### Searching rhenium-doped crystals that contain oxygen for a chosen change in volume per atom

To find which of 8 rhenium-doped crystals that contain oxygen reaches a change in volume per atom of 2.412 %, to within 0.200 %, the candidates go through PET-OMat-S calculations in UPET one at a time.

The table shows the distance to the site's neighbours for every candidate, taken from earlier calculations.

| candidate | crystal structure | defect | mean distance to neighbours (Å) |
|---|---|---|---|
| ScTaO4 | P2/c | Re-doped, cell of 24 atoms | 1.9922 |
| SiO2 | P3_221 | Re-doped, cell of 27 atoms | 1.8812 |
| HfSiO4 | I4_1/amd | Re-doped, cell of 48 atoms | 2.1938 |
| HfO2 | P4_2/nmc | Re-doped, cell of 48 atoms | 2.0321 |
| BiFeO3 | R3c | Re-doped, cell of 40 atoms | 1.9272 |
| LiNbO3 | R3c | Re-doped, cell of 40 atoms | 1.9700 |
| LaNbO4 | I4_1/a | Re-doped, cell of 48 atoms | 1.8292 |
| Bi2SeO2 | I4/mmm | Re-doped, cell of 45 atoms | 1.8773 |

Within rhenium-doped crystals that contain oxygen, earlier results link a larger distance to the site's neighbours to a smaller change in volume per atom in most cases. That link steers the choice.

First up is Re-doped ScTaO4, which gives −0.291 %.

The value falls short, which calls for a smaller distance to the site's neighbours. Next comes Re-doped Bi2SeO2, with 1.8773 Å, and it yields 2.335 %.

The value lies within the tolerance, which makes this crystal the answer to the search.